**Searching crystals that contain gallium for a wanted maximum zone-centre phonon frequency without LO shift**

The question was which of 11 crystals that contain gallium had a maximum zone-centre phonon frequency without LO shift of 705 cm⁻¹, within 20 cm⁻¹. We calculated the maximum zone-centre phonon frequency without LO shift one candidate at a time, with PET-OMAD-S in UPET.

Earlier work had computed the mean nearest-neighbour distance for all candidates. The values follow.

```
candidate	mean nearest-neighbour distance (Å)
Sc3GaIn2N6 (C2/m)	2.2030
Ga2In3Sb4As (R3m)	2.6591
Sc5Ga2N7 (C2/m)	2.1782
GaInAs2N4 (P3m1)	2.0066
GaN (P4_2/mnm)	1.9173
Al2GaBiAs2 (P3m1)	2.5027
GaAlAs2 (I-42d)	2.4564
AlGa2In3N6 (P31m)	1.9709
LuScGaN3 (I4mm)	2.1401
GaIn4SbAs4 (R3m)	2.6023
Ga2In5Sb7 (R3m)	2.7507
```

Earlier results for crystals that contain gallium showed a pattern. Those with a larger mean nearest-neighbour distance mostly had a lower maximum zone-centre phonon frequency without LO shift. This guided the choice. A first calculation on GaIn4SbAs4 gave a maximum zone-centre phonon frequency without LO shift of 241 cm⁻¹. Below the target. A crystal with a smaller mean nearest-neighbour distance was needed. We took GaN (1.9173 Å), which gave 716 cm⁻¹. The crystal matched the target. We stopped here.